### Search of crystals that contain strontium for a crystal of given shear modulus

This brief looks among 16 crystals that contain strontium for one with a shear modulus of 60 GPa, with a tolerance of 3 GPa. Runs use SevenNet-0 in SevenNet 0.13.0, one candidate at a time. Known formation energies from earlier calculations, one per candidate:

| candidate | structure | formation energy (eV/atom) |
|---|---|---|
| BaSr2Nb3O9 | P4/mmm | −2.7960 |
| Sr2TiBiO6 | P4/mmm | −2.3935 |
| SrCaNb2O6 | P4/mmm | −2.7342 |
| Sr2TiTaO6 | Fm-3m | −3.0873 |
| Sr2HfTaO6 | P4/mmm | −3.1292 |
| SrZrRu2O6 | Fm-3m | −1.4415 |
| Sr2CrHgS4 | P4/mmm | −1.1690 |
| BaSrZrNbO6 | Pmmm | −2.9993 |
| BaSrO4 | Amm2 | −1.8452 |
| Sr2TiNbO6 | Fm-3m | −2.9934 |
| SrCaPd8Sn4 | I422 | −0.6926 |
| Ba3Na2Sr3 | R3m | 0.0119 |
| BaSrTiNbO6 | Pmmm | −2.9768 |
| SrLi2TaNbO7 | P4/mmm | −2.7403 |
| BaSrHf2O6 | Fm-3m | −3.4080 |
| Sr4Te3Se | Pm-3m | −1.8157 |

Earlier results for crystals that contain strontium show that those with a higher formation energy mostly have a lower shear modulus. I use this to guide the choice.

Starting with SrCaPd8Sn4, I obtain 17 GPa. That is too low, so I turn to a crystal with a lower formation energy: BaSrO4, at −1.8452 eV/atom. It gives 11 GPa. BaSrO4 moved the result further from the target, so the formation energy alone is not a reliable guide. Since the value falls short, I move to a lower formation energy and choose Sr2HfTaO6 (−3.1292 eV/atom). The result is 71 GPa. From a straight line through the two latest results, the target lies near a formation energy of −2.8938 eV/atom. BaSrTiNbO6, with −2.9768 eV/atom, is closest and gives 79 GPa. The run for BaSrTiNbO6 goes against the tendency. Other factors besides the formation energy matter. Because the value is above the target, we look for a higher formation energy and take SrCaNb2O6 (−2.7342 eV/atom). Its result is 62 GPa. This crystal meets the target, which ends the search after five runs.